# Tuning the mean nearest-neighbour distance of Ga2In2AsP3 (R3m) by biaxial strain in the (0001) plane

Target: mean nearest-neighbour distance of Ga2In2AsP3 (R3m) equal to 2.471 Å, within 0.002 Å. The biaxial strain in the (0001) plane needed is found from GFN1-xTB calculations in tblite 0.8.0. Calculations can be carried out at -3, -1.5, 0, +1.5 and +3 % and at no other settings.

A first run at +3 % gives 2.481 Å.

Result so far: too high. It is known that stretching a crystal usually moves its atoms apart. Accordingly, +1.5 % was run next and gave 2.472 Å. This falls within the tolerance, so no further settings were tried.